### Searching among crystals that contain zinc for a chosen effective hole mass

We want to find, among 16 crystals that contain zinc, one whose effective hole mass is 0.90 mₑ to within 0.10 mₑ. Each candidate is calculated in turn with PBEsol in CP2K. Before these calculations, all structures were relaxed with r2SCAN.

For each candidate the minimum direct gap is already known from earlier calculations. These values are collected below.

```
candidate  structure  minimum direct gap (eV)
ZnSi2SnO6       C2/c                      3.3
HfZn4SnO8       P2/m                      1.7
ZnSiO3          Imm2                      2.5
Zn2CdSe3      Cmc2_1                      0.8
Zn3HgS4         P3m1                      0.7
ZnAl2SnN4         Pm                      0.9
ZnPb3SeS3         Pm                      1.5
Zn2CdTe3      Cmc2_1                      0.8
HfZn2SiO6         R3                      3.4
ZrZnN2          P3m1                      2.6
Zn8Se3S5        P3m1                      1.3
Zn2CdS3       Cmc2_1                      1.6
ScZn3InO6        R3m                      1.0
ZnCd3SeS3         Pm                      1.0
TiZnN2          P3m1                      1.3
Zn3Te2S       Cmc2_1                      1.3
```

Earlier results for crystals that contain zinc show that those with a larger minimum direct gap mostly have a larger effective hole mass. This guides the choice of the next candidate.

For Zn3Te2S, the first candidate, the result is 0.28 mₑ.

The result is too low. Following the rule of thumb, we pick HfZn4SnO8, which has a larger minimum direct gap of 1.7 eV, and obtain 0.84 mₑ.

This is the crystal we wanted, and the search ended after two runs.